For SnSe (single layer), I look for the biaxial strain in its plane at which the mean nearest-neighbour distance comes to 2.660 Å, within 0.001 Å, using LDA in CP2K 2026.2. I can run the calculations at 0, +0.75, +1.5 and +2.25 % and at no other settings.

I start at +0.75 % and get 2.666 Å.

The value is too high. With only one run I cannot tell the direction, so I try +1.5 % next and get 2.663 Å.

A straight line through the last two results points to about +2.25 %. I run +2.25 %, the closest setting available, and it gives 2.660 Å.

That result is close enough to 2.660 Å, and the search ends after three runs.

Here are all of those runs in one table, in the order I made them.

```
strain (%),mean nearest-neighbour distance (Å)
0.75,2.666
1.5,2.663
2.25,2.660
```